Which of 10 films with (001) faces has an ionisation energy of 8.458 eV, within 0.100 eV? We calculate the ionisation energy one candidate at a time with r2SCAN in VASP 6.6.1.

The candidates and their band gap, as obtained in earlier calculations, are:

| candidate | crystal structure | film | band gap (eV) |
|---|---|---|---|
| CsRb2I3(001) | – | 12 Å, Rb at the surface | 4.319 |
| CaMoO4(001) | I4_1/a | 5.7 Å | 4.044 |
| SiO2(001) | P4_12_12 | 7.1 Å | 4.243 |
| CaCl2(001) | Pnnm | 4.1 Å | 6.299 |
| Ag4WO4(001) | I4/mmm | 9.7 Å | 1.687 |
| InI(001) | Cmcm | 4.7 Å | 2.290 |
| Sc2AlN3(001) | C2/m | 5.9 Å | 1.999 |
| CaZnF4(001) | I4_1/a | 5.5 Å | 5.825 |
| AlAs(001) | Pa-3 | 3.5 Å | 2.200 |
| HfO2(001) | Pnma | 9.8 Å | 4.343 |

Earlier results for films with (001) faces show that a larger band gap mostly goes with a higher ionisation energy, which guides the choice of candidates.

First, InI(001) is calculated, yielding 5.528 eV. Since the value lies below the target, we choose HfO2(001), a crystal with a larger band gap (4.343 eV). It returns 7.892 eV. This is too low, so a crystal with a larger band gap follows: CaZnF4(001), with 5.825 eV. It gives 8.508 eV. No further candidates need to be examined, since this crystal meets the tolerance.